Screening crystals of space group P6_3mc that contain nitrogen for a given effective electron mass

The search looks among 9 crystals of space group P6_3mc that contain nitrogen for one with an effective electron mass of 0.49 mₑ, within 0.02 mₑ. Each candidate is calculated in turn with PBE in VASP. The table lists the candidates with their band gap. The values come from earlier calculations.

| candidate | band gap (eV) |
|---|---|
| Al2GaN3 | 3.0 |
| AlGa2N3 | 2.3 |
| In2BN3 | 0.3 |
| H4NF | 6.0 |
| Ga2InN3 | 0.5 |
| Sc2BN3 | 2.1 |
| ScGa2N3 | 2.1 |
| AlNO4 | 4.3 |
| Al3GaPN3 | 1.1 |

In crystals of space group P6_3mc that contain nitrogen, the band gap and the effective electron mass mostly rise together, as earlier results show. Those with a larger band gap thus tend to have a larger effective electron mass. This guided the search.

First, Ga2InN3 is tried. It gives an effective electron mass of 0.07 mₑ. The value is too low. The search moves to a larger band gap. AlNO4, with 4.3 eV, gives 0.72 mₑ. A linear estimate from the last two results gives a band gap of about 3.0 eV. The closest remaining crystal is Al2GaN3, at 3.0 eV. Its result is 0.25 mₑ. Of the values computed in three runs, the one for AlNO4 (0.72 mₑ) came closest. By those results and the search rule, the wanted crystal should have a band gap between 3.0 eV and 4.3 eV. No untried candidate falls there, so the search ends without a result.